Which of 12 films that contain oxygen has an electron affinity of 3.3 eV, within 0.1 eV? The electron affinity is calculated with PBEsol in SIESTA, one candidate at a time. Before these calculations, each structure was relaxed with PBE. The table lists the band gap of each candidate, as obtained in earlier calculations.

<table>
<tr><th>candidate</th><th>crystal structure</th><th>film</th><th>band gap (eV)</th></tr>
<tr><td>In2MoO6(001)</td><td>P4_2/mnm</td><td>4.8 Å</td><td>0.744</td></tr>
<tr><td>CaWO4(001)</td><td>I4_1/a</td><td>11.5 Å</td><td>3.815</td></tr>
<tr><td>ScAl3O6(10-10)</td><td>P-3m1</td><td>8.2 Å</td><td>3.107</td></tr>
<tr><td>HfGeO4(001)</td><td>I4_1/a</td><td>5.3 Å</td><td>3.162</td></tr>
<tr><td>Ga2O3(100)</td><td>C2/m</td><td>12.1 Å</td><td>1.830</td></tr>
<tr><td>Sr2ZrTiO6(100)</td><td>I4/m</td><td>5.7 Å</td><td>3.488</td></tr>
<tr><td>Ba2LaTaO6(010)</td><td>C2/m</td><td>12.3 Å</td><td>2.767</td></tr>
<tr><td>Li2CO3(001)</td><td>C2/c</td><td>5.8 Å</td><td>5.208</td></tr>
<tr><td>SiGeO4(010)</td><td>Cmmm</td><td>6.2 Å</td><td>2.170</td></tr>
<tr><td>ScZnInO4(11-20)</td><td>R3m</td><td>8.6 Å</td><td>1.763</td></tr>
<tr><td>YAlO3(11-20)</td><td>R-3c</td><td>8.0 Å</td><td>3.876</td></tr>
<tr><td>GaInO3(0001)</td><td>R-3</td><td>14.3 Å</td><td>1.505</td></tr>
</table>

Earlier results for films that contain oxygen show that a larger band gap mostly goes with a smaller electron affinity. This guides the choice among the candidates. First candidate: Sr2ZrTiO6(100), giving 1.6 eV. This is too low, so a crystal with a smaller band gap comes next: SiGeO4(010), with 2.170 eV. It gives 5.9 eV. A linear estimate from the last two results places the target near a band gap of 2.967 eV. The closest remaining candidate is ScAl3O6(10-10), at 3.107 eV, giving 3.3 eV. With the result inside the tolerance of the target, this crystal is the one sought. The search took three runs.